The aim was to find the strain along [001] under uniaxial stress for which Ba2TiSnO6 (Amm2) has a density of 6.37 g/cm³, to a tolerance of 0.01 g/cm³. Calculations were carried out with SevenNet-l3i5+D3(BJ) in SevenNet. Runs are available at -2, -1, 0, +1 and +2 % and at no other settings.

The search started at -1 %, where the value obtained was 6.50 g/cm³.

The current result was too high, and given that stretching a crystal usually lowers its density, the appropriate next setting was +1 %. This run returned 6.41 g/cm³.

A linear estimate based on the last two runs places the target near +1.9 %. We therefore calculated at +2 %, the closest available setting, and obtained 6.37 g/cm³.

With this value inside the tolerance, the search was concluded.